# Finding the thickness of a film with (100) faces that gives Rb2S3 (Cmc2_1) a chosen minimum direct gap

The aim is to find the thickness of a film with (100) faces at which Rb2S3 (Cmc2_1) has a minimum direct gap of 1.81 eV, within 0.02 eV. The runs use PBEsol in Quantum ESPRESSO. The possible settings are 3.7, 7.4, 11 and 14.7 Å. Values between them were not calculated.

The first run, at 11 Å, gives 1.38 eV. This is too low. One run does not show which way to go. A second run is made at 14.7 Å. It gives 1.32 eV. The direction was wrong. A run at 7.4 Å follows on the other side. The result is 1.64 eV. The value moved toward the target but did not reach it. So 3.7 Å is tried next. It gives 1.81 eV. The result lies within the tolerance. No further runs were needed.